Runs with PBE+D4 in CP2K 2026.2 were made to find the share of B replaced by Al at which BN (single layer) had a maximum zone-centre vibration frequency of 1349.13 cm⁻¹, within 20.00 cm⁻¹. Only the settings 0, 33.3, 66.7 and 100 % were available for the runs.

The search began at 66.7 %, which gave 1129.31 cm⁻¹. The value was below the target. Since one run gave no direction, a second run followed at 0 %, giving 1348.84 cm⁻¹. The result lay close enough to the target of 1349.13 cm⁻¹, so the search stopped here.